At which biaxial strain in its plane does the minimum direct gap of Hf2TiSnS8 (single layer) come to 1.68 eV within 0.01 eV? This was determined from a series of HSE06 calculations performed with VASP 6.6.1. The structures employed here were taken from earlier relaxations performed with PBEsol. Runs are available at 0, +0.8, +1.6 and +3.2 % and at no other settings.

The initial setting of 0 % results in 1.55 eV. Since the first run was made at an extreme setting and the value obtained was too low, the remaining settings all lie on one side. Of these, +1.6 % is the next, and it gives 1.68 eV. This lies within the tolerance, and the search ends here.